Zn2CdSnO4 (Imm2): finding the right pressure for a target lattice parameter c

Here's the question. At what pressure does the lattice parameter c of Zn2CdSnO4 (Imm2) reach 6.8853 Å, within 0.0300 Å? We answer it with MACE-MPA-0+D3(BJ) calculations in MACE 0.3.16. Runs are possible at 0, 2.5, 5 and 7.5 GPa. That's the full list.

Start with 5 GPa. It comes out at 6.9885 Å.

Our value is too high. Because pressure usually shortens the lattice parameters, the next step is 7.5 GPa. It gives 6.8138 Å.

Look at 5 GPa and 7.5 GPa. They are next to each other, and 6.8853 Å lies between their results. But neither is within the tolerance. 7.5 GPa is closer, with 6.8138 Å. If we join the two results with a straight line, we reach 6.8853 Å at roughly 6.5 GPa.